**ZrHfSi2 (P2_1/c): finding the strain along [001] under uniaxial stress that gives the wanted density**

The task is to find the strain along [001] under uniaxial stress that brings the density of ZrHfSi2 (P2_1/c) to 7.703 g/cm³, within 0.010 g/cm³. Calculations with PET-MAD-S 1.6 in UPET 0.3.1 answer it. We restrict the search to -3, -1.5, 0, +1.5 and +3 %, since the setup allows runs at these settings only.

The first result is 7.816 g/cm³, at 0 %. The current value is too high, and stretching a crystal usually lowers its density. The next run therefore uses +3 % and returns 7.696 g/cm³. This falls within the tolerance, which completes the search in two runs. An interpolation between the runs puts the exact value of 7.703 g/cm³ at about +2.82 %.